Which of the 11 crystals of space group Pmmm that contain nitrogen has a lattice parameter a of 3.142 Å, to within 0.010 Å? The lattice parameter a is calculated for one candidate at a time with r2SCAN in VASP. The mean atomic mass of each candidate is already known and is listed below.

```
candidate  mean atomic mass (u)
YSc2InN4                   43.7
YScAl2N4                   30.5
YSc2GaN4                   38.1
Zr2CN                      52.1
YSc5N6                     33.1
ZrHf3C3N                   84.6
YSc2BN4                    30.7
Ti2NbN3                    38.4
YSc2AlN4                   32.7
Y3ScAl2N6                  37.5
YAl2InN4                   39.2
```

The search draws on a trend seen in earlier results for crystals of space group Pmmm that contain nitrogen, where a higher mean atomic mass mostly comes with a larger lattice parameter a.

The first candidate is Zr2CN, with a calculated lattice parameter a of 3.294 Å. Too high. The next choice is YScAl2N4, whose mean atomic mass of 30.5 u is lower, and it yields 3.137 Å. With this result inside the tolerance, the crystal sought has been found.